Among 11 crystals of four elements, the goal is an elastic constant C33 of 64.7 GPa, within 10.0 GPa. Candidates are calculated individually with PET-OMat-S using UPET.

Here is the mean nearest-neighbour distance for each candidate, taken from earlier calculations:

| candidate | mean nearest-neighbour distance (Å) |
|---|---|
| NbCrAlC (P6_3mc) | 2.215 |
| Hf2TiCN2 (P3m1) | 2.214 |
| Cd2Fe3Co3C2 (P4mm) | 2.081 |
| Cd2Hg2SeS3 (P3m1) | 2.595 |
| MnFeNi4Pd2 (P-4m2) | 2.582 |
| CeDyFe2Si2 (P4mm) | 2.512 |
| LaCeB8C4 (I4/mmm) | 1.768 |
| CrInCuRu (P4mm) | 2.592 |
| Sr2CrAuO4 (P4/mmm) | 2.246 |
| ScGaB2N4 (P-42m) | 1.745 |
| Hg8Te3Se4S (P3m1) | 2.732 |

In crystals of four elements, the mean nearest-neighbour distance and elastic constant C33 have tended to move in opposite directions in earlier results: a larger mean nearest-neighbour distance mostly means a lower elastic constant C33. That guides the search.

1. The first candidate is CeDyFe2Si2, with an elastic constant C33 of 114.6 GPa.
2. The value is above the target. A crystal with a larger mean nearest-neighbour distance is needed, so I took Cd2Hg2SeS3 (mean nearest-neighbour distance of 2.595 Å), and it gives 80.5 GPa.
3. Since the result is too high, I moved to a crystal with a larger mean nearest-neighbour distance, namely Hg8Te3Se4S (2.732 Å), which gives 65.2 GPa.

With this result the crystal counts as a match for 64.7 GPa, and no further candidates need to be checked.